Goal: a minimum direct gap of 3.77 eV for GeO2 (P3_121), within 0.06 eV, by choice of thickness of a film with (0001) faces. The runs are done with PBE+D3(BJ) in CP2K 2026.2. Only the settings 5.8, 7.7, 9.6 and 11.6 Å are available for runs.

Starting at 5.8 Å gives 2.07 eV.

The first result, taken at an end of the range, was too low. This leaves only one direction open. Running with 7.7 Å gives 2.73 eV.

The direction was right, the step too short. Going further to 11.6 Å gives 3.74 eV.

This meets the target of 3.77 eV within the tolerance, and the search stops.